For Ge (diamond), the biaxial strain in the (001) plane is varied until the calculated density equals 5.34 g/cm³ within 0.01 g/cm³. All runs use PBEsol in VASP 6.6.1. Calculations are available only at the settings -1.5, -0.75, 0, +0.75 and +1.5 %.

A first calculation at 0 % gives a value of 5.29 g/cm³. At this stage the value was too low. It is known that stretching a crystal usually lowers its density. The search therefore turned to -1.5 %, and the result was 5.39 g/cm³. A straight line fitted to the previous two runs crosses the target at about -0.75 %. The next calculation uses the closest available setting, -0.75 %, and yields 5.34 g/cm³. Since this value is within the tolerance of the target value, no further runs are needed.

The following table summarizes every run in the order in which it was performed.

```
strain (%)  density (g/cm³)
0                      5.29
-1.5                   5.39
-0.75                  5.34
```